Looking through crystals that contain gold for a target maximum zone-centre phonon frequency without LO shift

The goal here is to find, among 12 crystals that contain gold, a crystal with a maximum zone-centre phonon frequency without LO shift of 345.07 cm⁻¹, within 20.00 cm⁻¹. Each candidate is calculated separately with r2SCAN in the unnamed plane-wave code. The mean nearest-neighbour distance of each candidate is known from earlier calculations and is listed below.

| candidate | mean nearest-neighbour distance (Å) |
|---|---|
| In7Au4Sn (P-43m) | 2.8457 |
| YAuO2 (P6_3/mmc) | 2.0847 |
| Mg2AgAu (Heusler) | 2.8401 |
| GaAuSiSe4 (I-4) | 2.3588 |
| CuAuSn2 (P-3m1) | 2.6828 |
| ZnAu2O4 (I4_1/amd) | 1.9648 |
| SrAuAs (P6_3/mmc) | 2.8457 |
| MgAu2SiSe3S (Cm) | 2.3107 |
| AlAuSe2 (I-42d) | 2.4581 |
| AgAu2Sn (P-6m2) | 2.7965 |
| AuSn (NiAs type) | 2.8376 |
| InAg2Au (P4/mmm) | 2.8966 |

For crystals that contain gold, a larger mean nearest-neighbour distance has mostly gone together with a lower maximum zone-centre phonon frequency without LO shift in earlier results, and this helps us decide which candidate to try.

The first candidate is SrAuAs, with a maximum zone-centre phonon frequency without LO shift of 157.34 cm⁻¹. That is too low. Moving to a smaller mean nearest-neighbour distance, we take AlAuSe2, whose mean nearest-neighbour distance is 2.4581 Å. Its result is 349.56 cm⁻¹. Since this is close enough to 345.07 cm⁻¹, we have found the crystal and stop here after two runs.